## Search over biaxial strain in the (0001) plane for a set mean nearest-neighbour distance of Na3TaNb2O9 (P-3m1)

The question is which biaxial strain in the (0001) plane brings the mean nearest-neighbour distance of Na3TaNb2O9 (P-3m1) to 2.158 Å, within 0.001 Å. Calculations with PBE in GPAW 26.7.0 answer it. The available settings are 0, +1, +2 and +3 %. No others can be run.

At +3 %, the first result is 2.163 Å. So far the result is too high. Since stretching a crystal usually moves its atoms apart, the next setting is +1 %. It gave 2.152 Å. The linear estimate from the last two runs is about +2.1 %. The closest setting on offer is +2 %. The result is 2.158 Å. This meets the target of 2.158 Å within the tolerance. The search stops after three runs.